Which of the crystals that contain fluorine comes closest to a target effective hole mass

Which of these 12 crystals that contain fluorine has an effective hole mass of 4.284 mₑ, give or take 0.200 mₑ? One candidate at a time, PBE calculations in the unnamed plane-wave code answer that. Based on earlier calculations, the candidates have the following minimum direct gap:

| candidate | minimum direct gap (eV) |
|---|---|
| Ba2Cd2BiAsF2 (P4mm) | 0.48 |
| LuYSe2F2 (R-3m) | 2.71 |
| La4N3F3 (P2/m) | 1.21 |
| KGaF4 (I-4m2) | 5.25 |
| BiF3 (Fm-3m) | 4.11 |
| CsGaF4 (I-4m2) | 5.62 |
| CaF2 (Pnma) | 7.47 |
| KScF4 (I-4m2) | 6.13 |
| RbGaF4 (I-4m2) | 5.39 |
| NaGaF4 (I-4m2) | 4.65 |
| BaClF (P4/nmm) | 5.44 |
| CdPb2F6 (I4/mmm) | 4.10 |

The choice is guided by a trend seen in earlier results for crystals that contain fluorine: a larger minimum direct gap mostly goes with a larger effective hole mass.

1. I began with BiF3 and got an effective hole mass of 2.028 mₑ.
2. That is too low, so a crystal with a larger minimum direct gap comes next: CsGaF4, whose minimum direct gap is 5.62 eV. It gives 6.552 mₑ.
3. A straight line through the last two results puts the target at a minimum direct gap of about 4.86 eV. Of those left, NaGaF4 comes nearest (4.65 eV), and it gives 2.945 mₑ.
4. The last two results, joined by a straight line, reach the target at a minimum direct gap of about 5.01 eV. So next is KGaF4, with 5.25 eV, giving 4.297 mₑ.

Close enough: this is the crystal that was wanted.